**Which of the crystals of space group I-4 has the wanted bulk modulus**

This search looks among 11 crystals of space group I-4 for one with a bulk modulus of 93 GPa, within 2 GPa. Candidates are calculated one by one with PET-MAD-S 1.6 in UPET. Earlier calculations give the volume per atom of each candidate. The table lists these values.

```
candidate   volume per atom (Å³)
TlCuSn2P4                   23.8
MgGePb2N4                   15.3
Al4GaAs5                    22.9
Al4GaP5                     20.5
CsLiTeO4                    20.5
ZnAg2SiS4                   20.8
MgCdSi2As4                  23.7
GaAg2BS4                    18.8
GaCu2BS4                    16.3
Cd5Te4Se                    33.9
Al4GaSb5                    29.4
```

For crystals of space group I-4, earlier results link the volume per atom and the bulk modulus. A larger volume per atom mostly means a lower bulk modulus. The choice of candidates follows this rule.

The first candidate is MgGePb2N4. Its bulk modulus comes out at 103 GPa. This is too high, so the next candidate has a larger volume per atom: GaAg2BS4, with 18.8 Å³. It gives 73 GPa. Joining the last two results by a straight line points to a volume per atom near 16.5 Å³. GaCu2BS4 is nearest among those left, with 16.3 Å³, and gives 93 GPa. This crystal meets the target. The search took three runs.